**Biaxial strain in the (001) plane required for a target mean nearest-neighbour distance in W2MoSi6 (C222)**

The task is to find the biaxial strain in the (001) plane at which the mean nearest-neighbour distance of W2MoSi6 (C222) reaches 2.5622 Å, within 0.0007 Å. This is determined by calculations with PBE in VASP. Runs are limited to 0, +1, +2 and +3 %.

The first run, at 0 %, gives 2.5720 Å. The first run used a setting at one end of the range, and its result was too high. Only settings on one side of it remain, so +2 % is run next. It gives 2.5620 Å. The result is within the tolerance, so no further runs are needed. Total: two runs. Interpolated between the calculated settings, the point at which the value equals 2.5622 Å lies at about +1.96 %.